Goal: the share of Te replaced by Se at which the lattice parameter c of MgCdTeS (P3m1) reaches 6.930 Å, within 0.020 Å. Calculations use PET-MAD-S 1.6 in UPET 0.3.1. The available settings are 0, 33.3, 66.7 and 100 %. No others can be run.

Run 1, at 33.3 %: 6.973 Å. Above target. With one point the trend is unknown, so 66.7 % is tried next. Result: 6.863 Å. No setting reaches the target of 6.930 Å. The neighbouring settings 33.3 % and 66.7 % give results on either side of it. Neither result is within the tolerance. The closer one is 33.3 %, with 6.973 Å. A straight line between the two results reaches the target at about 46 %.